**Tuning the mean nearest-neighbour distance of TiWTe4 (single layer) by share of Te replaced by Se**

The question is: what share of Te replaced by Se brings the mean nearest-neighbour distance of TiWTe4 (single layer) to 2.5274 Å, to within 0.0100 Å? The calculations use WC in GPAW. Only the following settings can be used in a run: 0, 25, 50, 75 and 100 %.

We start at 0 %. The result is 2.7268 Å. The result of the first run, made at the edge of the range of settings, was above the target. This leaves settings on one side only. Of these, 50 % is run next, with the result 2.5798 Å.

A straight line through the last two runs reaches the target at about 68 %. The nearest available setting is 75 %, and it gives 2.5629 Å. The target is not yet reached, but the direction is correct. The next setting is 100 %, which gives 2.5292 Å. No further runs are needed, because this value is within the tolerance. In total, the search took four runs.